Searching crystals of space group P2/m that contain nitrogen for a target density of states near the Fermi level

The aim is to find, among 8 crystals of space group P2/m that contain nitrogen, a crystal whose density of states near the Fermi level is 0.406 states/eV per atom within 0.008 states/eV per atom. We use PBEsol in FLEUR and calculate one candidate at a time. The crystal structures were relaxed beforehand with PBE. For guidance, the table below gives the known mean atomic mass of each candidate.

```json
[
  {"candidate": "HfMo3N4", "mean atomic mass (u)": 65.3},
  {"candidate": "CrMo3N4", "mean atomic mass (u)": 49.5},
  {"candidate": "Hf2TiTaN4", "mean atomic mass (u)": 80.2},
  {"candidate": "Hf2TiCrN4", "mean atomic mass (u)": 64.1},
  {"candidate": "Hf2TiWN4", "mean atomic mass (u)": 80.6},
  {"candidate": "Hf2TiVN4", "mean atomic mass (u)": 64.0},
  {"candidate": "MnMo3N4", "mean atomic mass (u)": 49.9},
  {"candidate": "FeMo3N4", "mean atomic mass (u)": 50.0}
]
```

The choice is guided by a trend seen in earlier results for crystals of space group P2/m that contain nitrogen: a higher mean atomic mass mostly means a lower density of states near the Fermi level.

We start with MnMo3N4, which gives 0.577 states/eV per atom. We need a lower value, so we choose Hf2TiTaN4 with its higher mean atomic mass of 80.2 u. It gives 0.386 states/eV per atom. The result is below the target. Next is Hf2TiCrN4, with a lower mean atomic mass of 64.1 u, which gives 0.408 states/eV per atom. The search ends here, since this crystal is the one sought.